Using PET-OMat-S in UPET, I searched for the biaxial strain in the (0001) plane that brings the density of Pb5Te2Se2S (R3m) to 7.77 g/cm³, within 0.02 g/cm³. The settings are limited to -1.2, 0, +1.2 and +2.4 %, so any run has to use one of them.

I started at 0 %, which gave 7.82 g/cm³. The current value is too high. Stretching a crystal usually lowers its density, so I chose +1.2 % as the next setting. It gave 7.74 g/cm³. This search ended without a match. 0 % and +1.2 % are next to each other among the available settings, and their results enclose 7.77 g/cm³, yet both fall outside the tolerance. I record +1.2 % as the closest, with 7.74 g/cm³. Interpolating linearly between them puts the target at about +0.8 %.